Among 11 crystals of space group P3m1 that contain nitrogen, we look for a mean nearest-neighbour distance of 2.23 Å, allowing 0.02 Å. Candidates are calculated one after another with r2SCAN in VASP.

For all candidates, the mean atomic mass is known in advance:

<table>
<tr><th>candidate</th><th>mean atomic mass (u)</th></tr>
<tr><td>Ta2WMoN4</td><td>87.21</td></tr>
<tr><td>ZrNb3C2N2</td><td>52.75</td></tr>
<tr><td>TaW2CN2</td><td>98.11</td></tr>
<tr><td>B3AsPN</td><td>25.39</td></tr>
<tr><td>GaB2N3</td><td>22.23</td></tr>
<tr><td>TiCoN2</td><td>33.70</td></tr>
<tr><td>Al2GaN3</td><td>27.62</td></tr>
<tr><td>Al3In3Sb2N4</td><td>60.41</td></tr>
<tr><td>HfTaWN3</td><td>97.55</td></tr>
<tr><td>TiNbCN</td><td>41.70</td></tr>
<tr><td>AlGaAsN</td><td>46.41</td></tr>
</table>

Earlier results for crystals of space group P3m1 that contain nitrogen show that those with a higher mean atomic mass mostly have a larger mean nearest-neighbour distance, which guides our choice among them. The first candidate is TiNbCN, with a mean nearest-neighbour distance of 2.20 Å. Since the value falls short, we try ZrNb3C2N2, whose mean atomic mass is higher at 52.75 u. It gives 2.23 Å. With this result the crystal meets the target of 2.23 Å, and we stop after two runs.